# Finding the strain along [110] under uniaxial stress that gives V3Co (Pm-3n) a chosen density

My aim was to find the strain along [110] under uniaxial stress for which the density of V3Co (Pm-3n) comes to 7.185 g/cm³ with an accuracy of 0.005 g/cm³. I did this with HSE06 in the unnamed plane-wave code. The settings available to me were 0, +1, +2 and +3 %, and no others.

At 0 %, where I began, the value came out as 7.279 g/cm³.
Because stretching a crystal usually lowers its density, and my value was too high, I tried +2 % next and obtained 7.218 g/cm³.
Using the last two runs for a linear estimate, I expected the target at roughly +3.1 %. At +3 %, the closest setting I had, the result was 7.187 g/cm³.
That is close enough to the target of 7.185 g/cm³, and the search ended after three runs.